### Using the biaxial strain in the (001) plane to reach a given density for MgCr2O4 (I4_1/amd)

The task is to find the biaxial strain in the (001) plane at which MgCr2O4 (I4_1/amd) has a density of 4.59 g/cm³, within 0.01 g/cm³. The calculations are carried out with PBEsol in VASP 6.6.1. Calculations are possible at -3.6, -2.4, -1.2 and 0 %, but not at any setting in between.

The first calculation is made at 0 % and gives 4.48 g/cm³. The value so far is too low. Since stretching a crystal usually lowers its density, the next setting should be -1.2 %, which gives 4.51 g/cm³. A linear estimate from the last two runs puts the target at about -4.4 %. The nearest setting we can use is -3.6 %, giving 4.59 g/cm³. That is within the tolerance, so the search finishes after three runs.